The band gap of 10 crystals that contain germanium is to be calculated with PBE in Elk, one candidate at a time, until one meets 0.423 eV within 0.050 eV. All structures had previously been relaxed with PBEsol, a different method from the one used for the properties.

The mean atomic mass is already known for every candidate and is listed in the table below.

```
candidate    structure  mean atomic mass (u)
MnGeO3             R-3                    35
GePb2C           P-4m2                   125
GeSnSeS            R3m                    76
SiGeO4            Cmmm                    27
GeS                R3m                    52
ZrHf3Si2Ge2         Pm                   104
SiGe          wurtzite                    50
GeSnTe2            R3m                   112
SiGe4Sn3         P-43m                    84
Pd3W3SiGe2         P-6                   116
```

The choice of candidates was guided by earlier results for crystals that contain germanium, in which a higher mean atomic mass mostly came with a smaller band gap. The search starts with GeSnTe2, for which the band gap is 0.292 eV. With the result too low, the search moves to SiGe4Sn3, whose mean atomic mass of 84 u is lower, and obtains 0.000 eV. Against the rule of thumb, the step to SiGe4Sn3 moved the result away from the target. The mean atomic mass is therefore not all that matters, and we carry on. To raise the result, we choose a crystal with a lower mean atomic mass, GeSnSeS at 76 u, which gives 0.170 eV. Since the result lies below the target, we turn to a crystal with a lower mean atomic mass, namely GeS (52 u), which yields 0.277 eV. The value falls short of the target, so the next candidate has a lower mean atomic mass. This is SiGe, with 50 u, and it gives 0.449 eV. Its value matches the target of 0.423 eV within the tolerance, so this crystal is the one the search was looking for.